At which pressure does the lattice parameter a of K2AgSbBr6 (Fm-3m) attain 10.797 Å, within a tolerance of 0.020 Å? This question is addressed by PBEsol calculations in GPAW 26.7.0. In the present work, only the settings 0, 1, 2, 3 and 4 GPa were accessible to calculation.

An initial calculation at 3 GPa yields 10.695 Å. The current value is too low. As pressure usually shortens the lattice parameters, the appropriate next setting is 1 GPa, for which the calculation returned 10.887 Å. The straight line through the preceding two runs meets the target at roughly 1.9 GPa. At the nearest available setting, 2 GPa, the result is 10.785 Å. This value lies within the tolerance, and the search therefore ends after three runs.